Using SevenNet with SevenNet-0, a series of runs for LaYAl2O6 (R32) was made to locate the biaxial strain in the (0001) plane that gives a volume per atom of 10.73 Å³ to within 0.01 Å³. At -1.5, -1, -0.5 and 0 %, and at no other setting, runs could be performed.

Starting at 0 %, the calculation yields 10.80 Å³. It is known that stretching a crystal usually gives it more volume. With the current value too high, -0.5 % is chosen next and yields 10.73 Å³. The result meets the target of 10.73 Å³ within the tolerance, which ends the search.